## The share of Se replaced by S that gives Sc2GeSe4 (I-4m2) a chosen lattice parameter c

At which share of Se replaced by S does the lattice parameter c of Sc2GeSe4 (I-4m2) reach 10.793 Å? A deviation of 0.008 Å is allowed. The runs use PET-OMAD-S in UPET. The settings at which a calculation may be performed are restricted to 0, 25, 50, 75 and 100 %.

The first run is at 100 %. It gives 10.353 Å. An end setting was tried first, and the value was too low. The remaining settings all lie on one side of it. Next comes 75 %, which gives 10.375 Å. Progress, but not enough. The next run goes further, to 50 %. The result is 10.563 Å.

The last two runs give a straight line. That line hits the target at roughly 19 %. So the next run is at 25 %. It yields 10.772 Å. The value moved toward the target. It did not reach it. A run at 0 %, further in the same direction, gives 10.792 Å. The value is close enough to the target. No further runs are needed.